Among 13 crystals of space group C2, which one comes to a Debye temperature of 274.91 K, within 10.00 K? To find out, PET-MAD-S 1.6 calculations are run in UPET 0.3.1, one crystal at a time. The table below collects the mean nearest-neighbour distance for every candidate, as found in earlier calculations.

| candidate | mean nearest-neighbour distance (Å) |
|---|---|
| Ta2Nb2P3N | 2.4334 |
| Cd2Ge2AsP3 | 2.4072 |
| In2Cu2SeS3 | 2.3643 |
| Cd2Si2AsP3 | 2.3453 |
| Na5LiBr2Cl4 | 2.7356 |
| Ta4Ru3Os | 2.6894 |
| Cd2Sn2AsP3 | 2.5507 |
| ZnCdCu4Sn2S8 | 2.3347 |
| HfTiN2 | 2.1632 |
| Ga3In2N5 | 1.9918 |
| Si5Sn7 | 2.5461 |
| Al4N3F3 | 1.8576 |
| Zn2GaIn3Te8 | 2.6903 |

Among crystals of space group C2, a larger mean nearest-neighbour distance has mostly gone with a lower Debye temperature in earlier results. The search uses this to pick candidates.

We start with Zn2GaIn3Te8. Its Debye temperature comes out as 184.94 K.

That is below the target, so the next candidate has a smaller mean nearest-neighbour distance: Si5Sn7, at 2.5461 Å. It gives 271.34 K.

The result is within the tolerance. This is the crystal we were searching for.